This study identifies, by calculation, the pressure required for the change in volume per atom of Pd2Si (P6_3/mmc) to equal −1.4 % within 0.1 %. All runs use AM05 as implemented in VASP 6.6.1. The settings considered here are limited to 1.5, 3, 4.5 and 6 GPa.

A first run is performed at 6 GPa and gives −2.8 %. With the extreme setting yielding an insufficient value in the first run, the remaining candidates all lie on a single side. The subsequent calculation at 3 GPa returns −1.4 %. Agreement with −1.4 % is thus achieved within the tolerance, concluding the search after two runs.